**A screen of crystals that contain magnesium for a chosen formation energy**

We want to find which of 12 crystals that contain magnesium has a formation energy of -0.3304 eV/atom, within 0.0400 eV/atom. We calculate the formation energy for one candidate at a time with LDA in CP2K. The table below lists the known mean atomic mass of each candidate.

\begin{tabular}{lrr}
\hline
candidate & structure & mean atomic mass (u) \\
\hline
MgAg2GeSe4 & I-4 & 78.57 \\
MgZn2CdSe4 & Cm & 72.92 \\
Mg2Zn2CdSe5 & I-4m2 & 68.66 \\
MgSn3S4 & Pm-3m & 63.58 \\
CaMgC2O6 & R-3 & 18.44 \\
MgHgS2 & R3m & 72.25 \\
Mg2Hg3O5 & Imm2 & 73.04 \\
MgZnCdS3 & C222\_1 & 49.71 \\
YMgGaSnN4 & Pm & 44.71 \\
Mg4SbNCl2 & I-4m2 & 37.99 \\
MgCdPb2As4 & I-4 & 106.35 \\
MgTiGe2Te5 & P3m1 & 95.05 \\
\hline
\end{tabular}

Among crystals that contain magnesium, a higher mean atomic mass mostly goes with a higher formation energy, according to earlier results. This guides which candidate I pick next.

For the first candidate, Mg4SbNCl2, we obtain -0.9271 eV/atom. This is below the target, so we pick a crystal with a higher mean atomic mass next: Mg2Zn2CdSe5, with a mean atomic mass of 68.66 u. It gives -0.8331 eV/atom. To raise the result, we look for a crystal with a higher mean atomic mass. MgTiGe2Te5, at 95.05 u, gives -0.3482 eV/atom. The search stops here, after three runs, because this crystal meets the target closely enough.